## Which of the crystals of space group P3m1 has the desired Debye temperature?

One at a time, 9 crystals of space group P3m1 are examined with PET-MAD-S 1.6 in UPET to find a crystal whose Debye temperature comes to 225 K, within 10 K.

The mean atomic mass is already known for each candidate and is listed in the following table.

```
candidate,mean atomic mass (u)
NbVCO,43.0
In4Sb2AsP,101.1
InBSbP,69.6
Mg2PCl,28.8
Zn5CdTe5S,92.4
Ga3AsPN,54.8
AlBSbP,47.6
Si5SnC6,27.6
GaBSbP,58.3
```

Earlier results for crystals of space group P3m1 show that those with a higher mean atomic mass mostly have a lower Debye temperature, and this guides the choice among the candidates.

For InBSbP, the first crystal examined, the result is 333 K. Since the value is too high, the next candidate should have a higher mean atomic mass. Zn5CdTe5S, with 92.4 u, gives 219 K. The result identifies this crystal as the one sought, which concludes the search.